Search among 8 crystals of space group P2/m for a density of states near the Fermi level of 0.23 states/eV per atom within 0.02 states/eV per atom, calculating one candidate at a time with LDA in Elk 10.4.9. Before these runs, each structure was relaxed with PBEsol.

Candidates and their known mean atomic mass:

| candidate | mean atomic mass (u) |
|---|---|
| AlSbP2I2 | 77.4 |
| WMo3 | 117.9 |
| PtSnTe2S2 | 105.5 |
| ZrNbMo2N4 | 54.0 |
| TaNbMo2 | 116.4 |
| AlSbP2Cl2 | 46.9 |
| TiNbMo2 | 83.2 |
| NbWMo2 | 117.2 |

For crystals of space group P2/m, earlier results link a higher mean atomic mass mostly to a higher density of states near the Fermi level, which guides the next choice. TiNbMo2 first: 1.14 states/eV per atom. To bring the result down, AlSbP2Cl2 was tried, having a lower mean atomic mass of 46.9 u. It gives 0.24 states/eV per atom. That meets the target. The search ends with this crystal after two runs.